At which biaxial strain in its plane does the band gap of MoO3 (single layer) come to 3.73 eV, within 0.04 eV? We answer this with calculations using GLLB-SC in GPAW. We first relax all structures with r2SCAN and then run the calculations on them. We restrict the calculations to the settings -2, -1, 0, +1 and +2 %, since the setup admits no others.

We begin with a run at 0 %. It gives 3.54 eV. This is too low, and one run does not show which way to go, so we make a second run at −1 %. It gives 3.36 eV. Drawing a straight line through the last two results, we expect the target at about +1.1 %. The run at +1 %, the nearest setting, yields 3.73 eV. This lies within the tolerance, and the search ends after three runs.